The question is which share of Cl replaced by Br brings the transverse speed of sound of NaCl (rock salt) to 2.75 km/s, within 0.04 km/s. Calculations with PBEsol+D3(BJ) in SIESTA answer it. The set of possible settings is limited to 0, 25, 50, 75 and 100 %.

First setting: 50 %. Result: 2.39 km/s. The value is too low, and one run gives no direction. So the next run is at 100 %. It gives 2.07 km/s. The last step went the wrong way. The next run is at 25 %, on the other side. It gives 2.50 km/s. The value improved but still misses the target. The search moves on to 0 % and gets 2.78 km/s. This is close enough to 2.75 km/s. The search is complete.

For reference, each run from the steps above is listed here in sequence.

| share replaced (%) | transverse speed of sound (km/s) |
|---|---|
| 50 | 2.39 |
| 100 | 2.07 |
| 25 | 2.50 |
| 0 | 2.78 |